Which of the crystals that contain bismuth has the wanted formation energy

Using LDA in the unnamed code, I went through 10 crystals that contain bismuth one at a time to find one with a formation energy of −2.906 eV/atom, allowing 0.100 eV/atom.

Values of volume per atom for all candidates were available from earlier calculations, as follows:

```
candidate	structure	volume per atom (Å³)
WBi2O6	Aea2	13.25
LuAl2BiO6	P4/mmm	9.87
GaBi	NiAs type	24.93
BaBiO3	C2/m	15.90
Sr2TaBiO6	I4/m	14.19
BiPS4	I-4	22.57
Li2VBiO6	P4/m	10.80
AlGaBiAs	R3m	26.45
LaBiSe2O	P4/nmm	23.84
AlGa2InBi3As	Cm	29.81
```

I relied on a trend seen in earlier results for crystals that contain bismuth: a larger volume per atom mostly came with a higher formation energy. The search began with BiPS4, for which I got −0.318 eV/atom. That was too high, so I took a crystal with a smaller volume per atom next: LuAl2BiO6, with a volume per atom of 9.87 Å³. It gave −2.930 eV/atom. That matched the target of −2.906 eV/atom within the tolerance, which made this crystal the answer.